Calculations with PBEsol in the unnamed plane-wave code are made, candidate by candidate, to find which of 10 films with (11-20) faces that contain phosphorus reaches a work function of 4.0 eV within 0.1 eV. Earlier calculations give the mean nearest-neighbour distance of every candidate, as listed in the following table.

```
candidate         crystal structure                    film  mean nearest-neighbour distance (Å)
Al4SbP3(11-20)                  R3m                   6.0 Å                                 2.38
AlB2AsP2(11-20)                P3m1                   5.0 Å                                 2.04
Hf4BiAsP2(11-20)              P-6m2                   9.3 Å                                 2.55
HfP(11-20)                 P6_3/mmc                   7.3 Å                                 2.49
Ba2Ag2BiP(11-20)              P-6m2                   7.1 Å                                 2.82
EuZn2P2(11-20)                P-3m1                   6.0 Å                                 2.47
Al4SbAsP2(11-20)                R3m                   6.0 Å                                 2.40
Ta2BP(11-20)                   R-3m                  10.0 Å                                 2.28
Ta7P2C5(11-20)                    –  11 Å, P at the surface                                 2.25
Sc2BiP(11-20)              P6_3/mmc                   7.6 Å                                 2.63
```

A trend is known from earlier results for films with (11-20) faces that contain phosphorus: a larger mean nearest-neighbour distance mostly goes with a smaller work function. It is applied here to guide the choice.

The search starts with Ba2Ag2BiP(11-20), which gives 3.7 eV. As the last value lies below the target, Sc2BiP(11-20), with a smaller mean nearest-neighbour distance of 2.63 Å, follows. It yields 3.8 eV. A linear estimate from the last two results places the target at a mean nearest-neighbour distance near 2.25 Å. The closest remaining candidate is Ta7P2C5(11-20), at 2.25 Å, which yields 4.4 eV. By linear estimate, the target corresponds to a mean nearest-neighbour distance of about 2.50 Å. The next candidate is therefore HfP(11-20), whose mean nearest-neighbour distance is 2.49 Å. It gives 4.1 eV. The target of 4.0 eV is met, so this is the crystal that was looked for.